We want to find the biaxial strain in the (100) plane at which Sr2NbAlO6 (P4/mmm) has a volume per atom of 11.653 Å³, give or take 0.030 Å³. The runs use rSCAN in VASP. The settings available for a run are -3, -2, -1 and 0 %, and nothing in between.

To begin, we calculate at 0 %. The result is 12.170 Å³. The current result is too high. It is known that stretching a crystal usually gives it more volume, so the search continues with -2 %. This gives 11.826 Å³. Going by a straight line through the two latest results, the target should be at roughly -3.0 %. So we take -3 %, the nearest available, and obtain 11.659 Å³. That is close enough to 11.653 Å³, and the search ends after three runs.